Search among crystals that contain nickel for a target density of states near the Fermi level

Target: a density of states near the Fermi level of 0.456 states/eV per atom, within 0.050 states/eV per atom. Candidates: 10 crystals that contain nickel. Method: LDA in FLEUR MaX-R8.1, one candidate per run. Structural relaxation was done in advance, with PBEsol.

Known beforehand for all candidates is the mean atomic mass, given here:

| candidate | mean atomic mass (u) |
|---|---|
| AlNiCu2 (P2/m) | 53.2 |
| MnNiRhSn (F-43m) | 83.8 |
| MnCoNiPt (Pmmm) | 91.9 |
| Al2NiCu2 (R3m) | 47.9 |
| LuNi5 (P6/mmm) | 78.1 |
| NiRuSi4 (R-3m) | 45.4 |
| Co2NiSi6 (P-3m1) | 38.3 |
| CoNi2PdB4 (Pm) | 40.7 |
| Ni2PdPt2 (Imm2) | 122.8 |
| Ni2Pt (P-3m1) | 104.2 |

Previous results on crystals that contain nickel indicate that the density of states near the Fermi level is mostly higher when the mean atomic mass is higher. This trend directs the search.

The calculation for Co2NiSi6 comes first and yields 0.220 states/eV per atom. Since the value is below the target, the search moves to a higher mean atomic mass. AlNiCu2, at 53.2 u, yields 0.442 states/eV per atom. This crystal is the one sought, and the search stops after two runs.